# Density of HfMoN2 (P-6m2) as a function of biaxial strain in the (11-20) plane

Target: a density of 11.48 g/cm³ ± 0.02 g/cm³ for HfMoN2 (P-6m2), by adjusting the biaxial strain in the (11-20) plane. Calculations: PET-OMat-S, UPET 0.3.1. Runs are restricted to -1.2, 0, +1.2 and +2.4 %, and no other settings can be requested.

At +1.2 %, the calculation gives 11.16 g/cm³. So far the result is too low. It is known that stretching a crystal usually lowers its density, so 0 % is the next setting to try. It gives 11.32 g/cm³. The last two runs, joined by a straight line, point to about −1.2 %. The closest setting we can use is −1.2 %, giving 11.47 g/cm³. The result lies within the tolerance, and the search ends after three runs.